### Selecting a crystal from crystals that contain tellurium by its band gap

The aim is to find, among 14 crystals that contain tellurium, a crystal with a band gap of 1.26 eV, accepted within 0.10 eV. Each candidate is calculated separately with r2SCAN, using VASP.

The table below lists the mean nearest-neighbour distance of each candidate, taken from earlier calculations.

| candidate | mean nearest-neighbour distance (Å) |
|---|---|
| Hg7Te5Se2 (Cm) | 2.76 |
| Ge2SnTe3 (P-3m1) | 3.03 |
| AlGa2In3Te6 (Cm) | 2.95 |
| Zn2CdTe3 (Cmc2_1) | 2.68 |
| GeSb2Te2Se2 (I-4m2) | 2.88 |
| Cd2TeSe (C222) | 2.71 |
| Cd4Te3Se (P-4m2) | 2.78 |
| Cd3Te2Se (Cm) | 2.74 |
| MgBe3Te4 (P-43m) | 2.52 |
| MgHg4Te4Se (I-4) | 2.75 |
| ZrTeH2O6 (R-3) | 1.56 |
| GaAgTe2 (R3m) | 2.65 |
| ZnPb3Te4 (Cmmm) | 3.08 |
| Zn4Hg2Te4SeS (C2) | 2.56 |

In earlier results for crystals that contain tellurium, the band gap mostly falls as the mean nearest-neighbour distance rises, so that a larger mean nearest-neighbour distance goes with a smaller band gap. The candidates are chosen accordingly.

1. The search begins with AlGa2In3Te6, which gives 0.00 eV.
2. Because the value is too low, the search turns to MgBe3Te4, which has a smaller mean nearest-neighbour distance (2.52 Å). The calculation gives 2.52 eV.
3. By a straight line through the two latest results, the target lies near a mean nearest-neighbour distance of 2.74 Å. So next is Cd3Te2Se, at 2.74 Å: 0.84 eV.
4. From the last two points, a straight line predicts a mean nearest-neighbour distance of roughly 2.69 Å. The nearest remaining crystal is Zn2CdTe3, with 2.68 Å. It yields 1.58 eV.
5. The result is above the target. The search therefore moves to a crystal with a larger mean nearest-neighbour distance, Cd2TeSe (2.71 Å), which gives 1.00 eV.

At this point the workflow stops. The rule used to choose candidates, together with the results gathered, places the wanted mean nearest-neighbour distance between 2.68 Å and 2.71 Å. None of the candidates not yet computed has a value in that interval, so no further run is started. The nearest result was that of Cd2TeSe, 1.00 eV.